The question here is which of 10 crystals of space group P31m has a band gap of 1.5 eV, within 0.2 eV. The band gap is calculated with GLLB-SC in GPAW, for one candidate at a time. The crystal structures used here had been relaxed beforehand with PBEsol.

For guidance we have the mean atomic mass of each candidate, which is known in advance and given in the following table.

| candidate | mean atomic mass (u) |
|---|---|
| GeSiC2 | 31.2 |
| Mg3SiGe2N6 | 27.5 |
| MgZn5S6 | 45.3 |
| Mg2Zn3CdS6 | 45.8 |
| AlGa3In2As6 | 76.3 |
| Al5GaP6 | 32.5 |
| Al3Tl3SbAs2P3 | 88.2 |
| Mg6SeS5 | 32.1 |
| Al5GaN6 | 24.1 |
| SiGe5Sn3C9 | 47.5 |

Earlier results for crystals of space group P31m show that those with a higher mean atomic mass mostly have a smaller band gap. This guides the choice among the candidates.

1. For the first candidate, Mg3SiGe2N6, the band gap is found to be 1.8 eV.
2. Since the result exceeds the target, we turn to a higher mean atomic mass and take GeSiC2, with 31.2 u, which gives 1.4 eV.

That agrees with 1.5 eV within the tolerance, so this crystal is the one we were looking for.